We want to find, among 9 films that contain aluminium, a crystal with a surface energy of 0.975 J/m², allowing 0.070 J/m² either way. The surface energy is calculated for one candidate after another with PET-OMAD-S+D3(BJ) in UPET 0.3.1. Before we start, it helps to look at the mean nearest-neighbour distance of each candidate, which is known from earlier calculations.

```
candidate         crystal structure    film  mean nearest-neighbour distance (Å)
AlAgSeS(010)                     Cc   8.2 Å                               2.3318
Al2InSb3(11-20)                P3m1   4.4 Å                               2.6498
GaAlN2(11-20)                  P3m1   4.8 Å                               1.8407
AlGa2As2P(11-20)               P3m1   7.9 Å                               2.3757
AlGaInN3(001)                  P2_1   4.9 Å                               1.8672
Al3In2As5(100)                 Imm2   6.2 Å                               2.4757
AlSb(110)               zinc blende  15.2 Å                               2.6299
AlB2N3(100)                    Imm2   6.8 Å                               1.5700
AlGa2Sb3(100)                 I-4m2   4.4 Å                               2.6057
```

Earlier results for films that contain aluminium show that those with a larger mean nearest-neighbour distance mostly have a lower surface energy. We can use this to guide our choice.

First up is GaAlN2(11-20), for which we obtain 2.569 J/m². Too high. The next candidate should have a larger mean nearest-neighbour distance, so we take AlGa2Sb3(100), at 2.6057 Å, and get 0.720 J/m². If the mean nearest-neighbour distance and the result were linked by a straight line, the target would sit at about 2.5002 Å. We choose Al3In2As5(100), whose mean nearest-neighbour distance of 2.4757 Å is closest, and get 0.952 J/m². We are now close enough to the target of 0.975 J/m², and this crystal is the one we wanted.